**Search over biaxial strain in the (0001) plane for a target strain normal to the plane of LaGa2 (P6/mmm)**

At which biaxial strain in the (0001) plane does the strain normal to the plane of LaGa2 (P6/mmm) reach 0.601 %, within 0.100 %? Calculations with PET-OMat-S in UPET are used to find it. Only the settings -1.5, -0.75, +0.75 and +1.5 % are available for runs.

The first run, at +0.75 %, gives -0.586 %. A crystal that is stretched in a plane usually gets thinner across it. With the value too low, -1.5 % is the next setting, and it yields 1.102 %. From the last two runs, a linear estimate gives roughly -0.83 %. The closest setting that can be used is -0.75 %. It yields 0.618 %. This meets the target: -0.75 % gives 0.618 %.

All runs from the text above, in order of execution, are collected in the table below.

| strain (%) | normal strain (%) |
|---|---|
| 0.75 | -0.586 |
| -1.5 | 1.102 |
| -0.75 | 0.618 |